Calculations with PBE in Quantum ESPRESSO were made, one candidate at a time, to find which of 11 crystals that contain bismuth had a formation energy of -0.89 eV/atom within 0.08 eV/atom.

The candidates, with their mean nearest-neighbour distance from earlier calculations, were as follows.

| candidate | structure | mean nearest-neighbour distance (Å) |
|---|---|---|
| Mn2InBiO6 | R3 | 2.060 |
| Al3BiO6 | R3 | 1.939 |
| BiVO4 | Cmmm | 1.959 |
| Cs2InBiBr6 | Fm-3m | 3.179 |
| GaIn2BiS6 | R3 | 2.548 |
| Bi4AsBrO4 | C2/m | 2.453 |
| BiSb | P2_1/m | 2.991 |
| PdBi | NiAs type | 2.875 |
| BaMnPbBi | Imm2 | 3.125 |
| Hf6W6BiSb3 | R3 | 2.739 |
| La2RuBiO6 | R3 | 2.174 |

Previous results for crystals that contain bismuth indicated that the formation energy mostly rose with the mean nearest-neighbour distance, those with a larger mean nearest-neighbour distance having a higher formation energy. The search followed this.

For BaMnPbBi, the first candidate, the formation energy came out as -0.23 eV/atom. Too high, so the search moved to a smaller mean nearest-neighbour distance, choosing Hf6W6BiSb3 at 2.739 Å. It gave 0.14 eV/atom. With Hf6W6BiSb3, the result moved away from the target despite its mean nearest-neighbour distance. The rule of thumb did not hold here, and the search went on. Since the value exceeded the target, La2RuBiO6, with its smaller mean nearest-neighbour distance of 2.174 Å, was taken next, giving -2.09 eV/atom. A linear estimate from the last two results pointed to a mean nearest-neighbour distance of about 2.478 Å. The nearest remaining candidate was Bi4AsBrO4 (2.453 Å), which gave -0.85 eV/atom. This was the crystal that was sought, and the search stopped after four runs.